Screening crystals that contain selenium for a target mean nearest-neighbour distance

The question here is which of 16 crystals that contain selenium has a mean nearest-neighbour distance of 2.8762 Å, to within 0.0200 Å. I calculated the mean nearest-neighbour distance of the candidates one after another with r2SCAN+D3(BJ), using VASP. The following table lists the mean atomic mass, already known for every candidate.

| candidate | structure | mean atomic mass (u) |
|---|---|---|
| Mo2SeS3 | P3m1 | 61.2 |
| PtSnSe4 | P3m1 | 104.9 |
| GaIn3Te2SeS | Cm | 97.6 |
| VMo3Se8 | Pmm2 | 80.9 |
| W2TeSe2S | Cm | 114.2 |
| TaGaSe2S2 | Pm | 78.8 |
| W4Te3Se5 | Pm | 126.1 |
| NbSeS | R3m | 68.0 |
| Ga6Se5S | Cm | 70.4 |
| Bi2Sb2Te3Se3 | C2/m | 128.1 |
| Nb4Se3S5 | P3m1 | 64.1 |
| MgSnTeSe | P-6m2 | 87.4 |
| TeSe3 | P4/mmm | 91.1 |
| Hf2Se3S | P3m1 | 104.3 |
| GaIn7Te4Se4 | Pm | 106.2 |
| Sn4SeS7 | P3m1 | 64.9 |

For crystals that contain selenium, previous results indicate that the mean nearest-neighbour distance is mostly larger when the mean atomic mass is higher. This guided my selection.

1. I began with Sn4SeS7 and found a mean nearest-neighbour distance of 2.5831 Å.
2. The result lies below the target, which calls for a higher mean atomic mass. I took GaIn7Te4Se4, at 106.2 u, and its calculation gave 2.6822 Å.
3. The value falls short of the target. I therefore chose a candidate with a higher mean atomic mass, namely Bi2Sb2Te3Se3 (128.1 u), and obtained 2.8961 Å.

This matches the target of 2.8762 Å within the tolerance, so the search ended here after three runs.